The task was to find a crystal with a maximum zone-centre phonon frequency without LO shift of 919.05 cm⁻¹, within 20.00 cm⁻¹, among 15 crystals of three elements. Calculations used RPBE in SIESTA, one crystal after another.

We already had the mean atomic mass of all candidates. Here it is.

| candidate | structure | mean atomic mass (u) |
|---|---|---|
| Mg2CdSe3 | P-3m1 | 66 |
| NbSiC2 | P-4m2 | 36 |
| MgGeN2 | P3m1 | 31 |
| AlInBi2 | R3m | 140 |
| PbTiO3 | cubic perovskite | 61 |
| HfSiO4 | F-43m | 45 |
| PtOsO4 | Cmmm | 75 |
| PdPtCl8 | Imm2 | 59 |
| BaLiAs | P-6m2 | 73 |
| Ga3Sb2P | I-4m2 | 81 |
| ZrSiS | P4/nmm | 50 |
| KSbO2 | R-3m | 48 |
| In3AsP2 | Imm2 | 80 |
| Al2CoRh | P4/mmm | 54 |
| B2PN | P-4m2 | 17 |

Among crystals of three elements, a higher mean atomic mass had mostly gone with a lower maximum zone-centre phonon frequency without LO shift in earlier results. We used this to choose.

The first candidate was PtOsO4. Its maximum zone-centre phonon frequency without LO shift came out as 691.51 cm⁻¹. Too low. The next candidate needed a lower mean atomic mass. ZrSiS had 50 u and gave 337.37 cm⁻¹. Against the rule of thumb, ZrSiS took us further from the target. Clearly mean atomic mass was not the only factor. The search continued. Since the result falls short of the target, the search turns to B2PN, whose mean atomic mass is lower, at 17 u. Its result is 912.02 cm⁻¹. That was within the tolerance, so this crystal was the one sought. No more crystals were tried.